# Finding a given maximum zone-centre phonon frequency without LO shift among crystals of space group P4_2/mmc

Calculations with MACE-MPA-0 in MACE 0.3.16 are used, one candidate at a time, to find which of 13 crystals of space group P4_2/mmc reaches a maximum zone-centre phonon frequency without LO shift of 760.71 cm⁻¹, allowing 30.00 cm⁻¹. Earlier calculations have already provided the mean nearest-neighbour distance of every candidate, summarised in the table that follows.

```
candidate   mean nearest-neighbour distance (Å)
PtTe                                       2.64
BaSrHfTiO6                                 2.18
PtSe                                       2.47
BaSrHfPbO6                                 2.27
TiH                                        1.87
CuO                                        1.96
MnPtBi                                     2.79
ReW3                                       2.59
PtS                                        2.34
CuS                                        2.30
BaSrHfSnO6                                 2.25
NbNiSi                                     2.47
TaW3                                       2.63
```

For crystals of space group P4_2/mmc, earlier calculations indicate that where the mean nearest-neighbour distance is larger, the maximum zone-centre phonon frequency without LO shift is mostly lower. This trend steers the search.

First to be calculated is PtSe, which comes out at 237.58 cm⁻¹.

As the result is too low, the search moves to a smaller mean nearest-neighbour distance and takes BaSrHfTiO6 (2.18 Å), which comes out at 821.73 cm⁻¹.

By a linear estimate from the last two results, the target corresponds to a mean nearest-neighbour distance near 2.21 Å. The closest remaining candidate is BaSrHfSnO6 (2.25 Å), which yields 760.67 cm⁻¹.

This meets the target of 760.71 cm⁻¹ within the tolerance, so this crystal is the match, after three runs.